Among 11 oxygen vacancies, the aim is to find a crystal with a defect formation energy of 5.98 eV, within 0.10 eV. The calculations use PBEsol in VASP and treat one candidate at a time.

Values of the maximum shift of a host atom for all candidates come from earlier calculations and are shown here.

| candidate | crystal structure | defect | max. shift of a host atom (Å) |
|---|---|---|---|
| WO3 | P4/nmm | O vacancy (next to 2 W), cell of 31 atoms | 0.17 |
| HfSi2SnO8 | I-4m2 | O vacancy (3-fold site), cell of 35 atoms | 0.54 |
| Cs6CuAuO2 | P-6m2 | O vacancy, cell of 29 atoms | 0.38 |
| MgZnO2 | P3m1 | O vacancy (site 2 of 6), cell of 35 atoms | 0.04 |
| Li2TaNbO6 | R3 | O vacancy (site 2 of 2), cell of 39 atoms | 0.13 |
| Zn2AlGa3O8 | R-3m | O vacancy (next to 1 Al, 2 Ga and 1 Zn), cell of 27 atoms | 0.34 |
| MgAl2O4 | Imma | O vacancy (next to 3 Al and 1 Mg), cell of 27 atoms | 0.10 |
| HfTiAl4O10 | Amm2 | O vacancy (next to 3 Al and 1 Ti), cell of 47 atoms | 0.07 |
| Sc2GaInO6 | P-3m1 | O vacancy (next to 3 Ga and 1 Sc), cell of 29 atoms | 0.89 |
| ScZnInO4 | R3m | O vacancy (next to 1 Sc and 3 Zn), cell of 27 atoms | 0.17 |
| Ba3ZrTi2O9 | Cmm2 | O vacancy (next to 1 Ti and 1 Zr), cell of 29 atoms | 0.14 |

Since earlier results for oxygen vacancies show that those with a larger maximum shift of a host atom mostly have a lower defect formation energy, the maximum shift of a host atom of each candidate offered a guide to where its defect formation energy would lie.

The first result is that of the O vacancy in WO3: 3.63 eV.

With the value too low, a candidate with a smaller maximum shift of a host atom follows. The O vacancy in HfTiAl4O10, whose maximum shift of a host atom is 0.07 Å, gives 6.49 eV.

The last two results, joined by a straight line, point to a maximum shift of a host atom of about 0.09 Å. Running the O vacancy in MgAl2O4 (0.10 Å), the nearest remaining, gives 6.82 eV.

For the O vacancy in MgAl2O4, the value moved away from the target. The maximum shift of a host atom is evidently not the only factor, and the search continues. With the value too high, a candidate with a larger maximum shift of a host atom follows. The O vacancy in Ba3ZrTi2O9, whose maximum shift of a host atom is 0.14 Å, gives 5.99 eV.

The crystal therefore meets the condition, and no further candidates need to be checked.